The question addressed is which of 12 crystals of space group Pmma reaches a mean nearest-neighbour distance of 2.5121 Å, within 0.0400 Å. The mean nearest-neighbour distance is obtained candidate by candidate from PET-OMAD-S calculations in UPET.

Known values of the mean atomic mass are listed for each candidate in the table below.

```json
[
  {"candidate": "CdAu", "mean atomic mass (u)": 155},
  {"candidate": "Nb3W", "mean atomic mass (u)": 116},
  {"candidate": "SiSn", "mean atomic mass (u)": 73},
  {"candidate": "ZrTaV4", "mean atomic mass (u)": 79},
  {"candidate": "HfSiO4", "mean atomic mass (u)": 45},
  {"candidate": "ZrSiO4", "mean atomic mass (u)": 31},
  {"candidate": "YTaO4", "mean atomic mass (u)": 56},
  {"candidate": "LiNb", "mean atomic mass (u)": 50},
  {"candidate": "Pt2SiGe", "mean atomic mass (u)": 123},
  {"candidate": "TiSiO4", "mean atomic mass (u)": 23},
  {"candidate": "NbRh", "mean atomic mass (u)": 98},
  {"candidate": "AgHgTeI", "mean atomic mass (u)": 141}
]
```

Among crystals of space group Pmma, a higher mean atomic mass has in earlier results mostly gone with a larger mean nearest-neighbour distance, and the selection is guided accordingly.

The first candidate is ZrSiO4, with a calculated mean nearest-neighbour distance of 1.7257 Å. This is too low, so a crystal with a higher mean atomic mass is taken next. The choice is NbRh, with a mean atomic mass of 98 u, and it gives 2.7212 Å. The last two results, joined by a straight line, point to a mean atomic mass of about 84 u. Calculation for the nearest remaining candidate, ZrTaV4 with 79 u, returns 2.6269 Å. A straight line through the last two results puts the target at a mean atomic mass of about 56 u. Of the remaining candidates, YTaO4 comes closest, at 56 u, and gives 1.9406 Å. A linear estimate from the last two results places the target near a mean atomic mass of 75 u. The nearest remaining candidate is SiSn, with 73 u, which yields 2.5072 Å. Accordingly, this is the crystal sought, and the search is concluded.